In this exercise we look for the pressure at which TaAlGe2O6 (P4/mmm) has a lattice parameter a of 3.871 Å, within 0.006 Å. The calculations are done with CHGNet 0.3.0 in the chgnet package. Only the settings 0, 5, 10 and 20 GPa are open to calculation, so the search proceeds over this list alone.

Starting at 0 GPa, we find 3.900 Å.

So far the value is too high. Since pressure usually shortens the lattice parameters, the next setting should lie on the side that corrects this, and we therefore try 5 GPa, which gives 3.872 Å. This is within the tolerance of the target, so the search ends here.